The task is to find the biaxial strain in the (001) plane at which the in-plane stress of ZrHfNb2N4 (P2/m) reaches 2.3 GPa, within 0.5 GPa. PET-OMat-S calculations in UPET 0.3.1 provide the answer. We can run calculations only at -1.6, -0.8, +0.8 and +1.6 %.

Starting at +1.6 %, the result is 4.8 GPa. The current result is too high, and more stretching needs more tensile stress. The search therefore tries -0.8 % next and obtains -2.6 GPa.

The straight line through the two latest runs hits the target at about +0.79 %. We take +0.8 %, the nearest setting, and obtain 2.3 GPa. That meets the target of 2.3 GPa within the tolerance, and the search stops.